Runs with r2SCAN in VASP 6.6.1 are used to find the strain along [100] under uniaxial stress at which KLaSn2O6 (P4/mmm) reaches a transverse strain of 0.577 %. A deviation of up to 0.050 % is accepted. The runs are limited to -2.4, -1.2, +1.2 and +2.4 %.

The search begins with a run at -1.2 %, which gives 0.276 %. The value so far is too low. We know that a crystal that is stretched in one direction usually shrinks across it. This points to -2.4 % as the next setting. It gives 0.564 %. This is within the tolerance of the target, 0.577 %. The search ends here, after two runs.